This part asks at which pressure the mean nearest-neighbour distance of Co8Si3Ge5 (R3) comes to 2.3272 Å, with a tolerance of 0.0010 Å. To answer this, calculations were run with PBE in GPAW. Calculations can only be carried out at the following settings: 0, 3, 6 and 9 GPa.

Starting at 0 GPa, the calculated value is 2.3467 Å. The current result is too high. From physics it is known that pressure usually brings the atoms closer together. Following this, the next run used 3 GPa and gave 2.3403 Å.

Drawing a straight line through the last two results puts the target at about 9.1 GPa. The closest available setting is 9 GPa, and there the value is 2.3270 Å. Since this lies within the tolerance, no further runs are needed.